We want the biaxial strain in the (100) plane at which AlCu3Ag4 (Pmm2) has a density of 9.48 g/cm³. A tolerance of 0.01 g/cm³ is allowed. The runs use LDA in CP2K. The available settings are 0, +1, +2 and +3 %. No other values can be run.

First run: +3 %. Result: 9.20 g/cm³. So far the value is too low. Physics helps here: stretching a crystal usually lowers its density. The next run therefore uses +1 % and gives 9.39 g/cm³. A straight line through the last two runs reaches the target at about +0.1 %. The nearest available setting is 0 %. It gives 9.48 g/cm³. This meets the target of 9.48 g/cm³. The search took three runs.